The question is at which biaxial strain in the (110) plane the in-plane stress of BaTiO3 (P4mm) reaches 5.3 GPa, within 0.6 GPa. Calculations with PBEsol in VASP 6.6.1 answer it. Calculations are available only at -2, -1, +1 and +2 %, so the answer must be chosen from these settings.

At +1 %, the starting point, the result is 2.7 GPa.

It is known that more stretching needs more tensile stress. The present value is too low, so the search moves to +2 % and obtains 5.1 GPa.

The target of 5.3 GPa is thereby reached within the tolerance, after two runs in total.